Consider MnCoSb2As2 (Pm). Calculations with PET-OMat-S in UPET 0.3.1 are used to find the pressure at which its lattice parameter c equals 6.179 Å, to within 0.010 Å. Only the settings 0, 4, 8, 12 and 16 GPa are open to calculation, so the search proceeds over this list alone.

The first run, at 0 GPa, gives 6.246 Å. So far the value is too high. Since pressure usually shortens the lattice parameters, the next setting should lie on the side that corrects this, and we therefore try 4 GPa, which gives 6.185 Å. The result is within the tolerance of the target, so we stop here, having made two runs.